To locate the share of Se replaced by S that brings the density of InAgSe2 (I-42d) to 5.39 g/cm³ (tolerance 0.03 g/cm³), we carried out a series of PBE calculations with VASP. Calculations are available only at the following settings: 0, 25, 50, 75 and 100 %.

At 100 %, the calculation gives 4.72 g/cm³. A value below the target at the limiting setting restricted the search to the settings on the opposite side. Accordingly, 50 % was chosen for the second run, and it gave 5.13 g/cm³.

The straight line through the last two points meets the target at roughly 18 %. We therefore ran 25 %, the nearest available setting, and obtained 5.31 g/cm³. The value approached the target but did not reach it. A run further along, at 0 %, gives 5.45 g/cm³. Between the neighbouring settings 0 % and 25 %, the computed values enclose the target of 5.39 g/cm³, yet both lie outside the tolerance. The best available result is therefore that of 0 %, 5.45 g/cm³. On linear interpolation, the target would be reached at approximately 11 %.

The following table gathers the runs described above, arranged in the order in which they were made.

```
share replaced (%)  density (g/cm³)
100                            4.72
50                             5.13
25                             5.31
0                              5.45
```